Out of 14 films with (100) faces, we want the one with an ionisation energy of 6.8 eV within 0.2 eV. The ionisation energy comes from PBE calculations in VASP, done candidate by candidate. Before these calculations, all structures had been relaxed with PBEsol.

The following table collects the band gap of the candidates from earlier calculations.

| candidate | crystal structure | film | band gap (eV) |
|---|---|---|---|
| PbS2(100) | I4/mcm | 12.1 Å | 0.401 |
| Si3Ge(100) | Fmm2 | 7.8 Å, H-capped | 1.284 |
| MgGeO3(100) | C2/m | 6.2 Å | 3.553 |
| SrCaO4(100) | I422 | 12.1 Å | 2.366 |
| In2Te5(100) | I4/m | 12.0 Å | 1.009 |
| ZrTiO4(100) | Pmn2_1 | 7.8 Å | 3.842 |
| Sb2PClO(100) | P4/nmm | 3.9 Å | 0.772 |
| AlInO3(100) | C2/m | 12.6 Å | 2.592 |
| GePbSeS(100) | Pmn2_1 | 8.0 Å | 0.901 |
| Sc2GeTe3Se(100) | Imm2 | 14.3 Å | 0.373 |
| BaCu2S2(100) | I4/mmm | 7.7 Å | 0.525 |
| Al2O3(100) | C2/m | 22.9 Å | 4.289 |
| IrSbTe(100) | Pca2_1 | 12.8 Å | 0.175 |
| CaHgF4(100) | Cmmm | 10.9 Å | 1.792 |

Earlier results for films with (100) faces show that those with a larger band gap mostly have a higher ionisation energy. We use this to guide the choice among the candidates. We start with SrCaO4(100), which gives 3.7 eV. To bring the value up we choose a larger band gap: Al2O3(100) has 4.289 eV and gives 6.8 eV. The result lies within the tolerance, so this crystal is the one we wanted.